Search among crystals of space group I4/mmm for a target static permittivity

Runs with PBEsol in the unnamed plane-wave code are used to find a crystal with a static permittivity of 37.1, within 2.0. There are 12 crystals of space group I4/mmm to choose from, and they are calculated one at a time. The minimum direct gap of each candidate is known from earlier calculations. The table lists these values.

\begin{tabular}{lr}
\hline
candidate & minimum direct gap (eV) \\
\hline
Th2TeN2 & 1.51 \\
K2Na3Br5 & 3.99 \\
PaNa3F8 & 4.48 \\
Ba2GeO4 & 2.96 \\
Ba2PbO4 & 1.86 \\
Ba2ZrO4 & 3.14 \\
Ba2HfO4 & 3.54 \\
Sr2SiO4 & 4.56 \\
Th2SN2 & 1.86 \\
Sr2TiO4 & 2.14 \\
Ba2SnO4 & 3.16 \\
K2Na3Cl5 & 4.82 \\
\hline
\end{tabular}

For crystals of space group I4/mmm, earlier results link minimum direct gap and static permittivity. A higher value of one mostly comes with a lower value of the other. The choice of candidates follows this.

The search starts with Sr2SiO4. The result is 16.6. This result is too low. A crystal with a smaller minimum direct gap is therefore next. This is Ba2HfO4, with a minimum direct gap of 3.54 eV. It gives 35.9. The target of 37.1 is reached within the tolerance. This crystal is the answer, found after two runs.